Search over biaxial strain in the (001) plane for a chosen c-axis product of resistivity and mean free path in NbSiAs (P4/nmm)

Aim: find the biaxial strain in the (001) plane at which NbSiAs (P4/nmm) has a c-axis product of resistivity and mean free path of 75.887 ×10⁻¹⁶ Ω m², within 2.000 ×10⁻¹⁶ Ω m². Calculations with PBEsol in the unnamed code. Only the following settings are open for runs: -2, -1, 0 and +2 %.

The first calculation, at −1 %, yields 67.345 ×10⁻¹⁶ Ω m².

Too low. One run does not show which way to go, so a second run at −2 %: 76.420 ×10⁻¹⁶ Ω m². That meets the target 75.887 ×10⁻¹⁶ Ω m² within tolerance. Search stopped after two runs.